### Finding a target mean nearest-neighbour distance among crystals that contain manganese

Target: a mean nearest-neighbour distance of 2.44 Å ± 0.03 Å, among 15 crystals that contain manganese. Each mean nearest-neighbour distance is calculated individually with PBE in Quantum ESPRESSO.

For all candidates, the mean atomic mass is known in advance:

| candidate | mean atomic mass (u) |
|---|---|
| Li2V3MnO8 (P6_3mc) | 25 |
| MnPd3 (Cu3Au type) | 94 |
| MnFe2Co2Ni (P4/mmm) | 57 |
| MnPbO4 (Cmmm) | 54 |
| MnCr2O4 (spinel) | 32 |
| MnMoN2 (P-6m2) | 45 |
| Li2MnCoP2 (P-4m2) | 32 |
| MnGa4 (Im-3m) | 67 |
| MnMo3 (R-3m) | 86 |
| Mn4PdPt (R-3m) | 87 |
| Mn3WO8 (C2/m) | 40 |
| Mn6InGeC2 (P4/mmm) | 54 |
| SrMnSn2 (I4/mmm) | 95 |
| MnBC (P-6m2) | 26 |
| HfVMnOs (F-43m) | 119 |

The choice of candidate follows a trend seen in earlier results for crystals that contain manganese: a higher mean atomic mass mostly comes with a larger mean nearest-neighbour distance.

The first candidate is MnPd3, with a mean nearest-neighbour distance of 2.77 Å.

Since the value is too high, we choose MnGa4, whose mean atomic mass is lower at 67 u. The result is 2.43 Å.

With this result, the sought crystal is found and the search is complete.